This section determines, by PBE calculations in VASP, the biaxial strain in the (0001) plane for which the density of In2Au3 (P-3m1) is 12.464 g/cm³, within 0.030 g/cm³. The setting can take only the values -1, 0, +1 and +2 %, and no others are available for calculation.

A first calculation at 0 % gives a value of 12.385 g/cm³. At this stage the result was too low. It is known that stretching a crystal usually lowers its density. Accordingly, the search moved to −1 %, where the calculated value was 12.534 g/cm³. No setting was found. The results for −1 % and 0 % enclose the target of 12.464 g/cm³ without either lying within the tolerance. A straight line between them meets the target at about −0.5 %. Of the two, −1 % gives the nearer value, 12.534 g/cm³.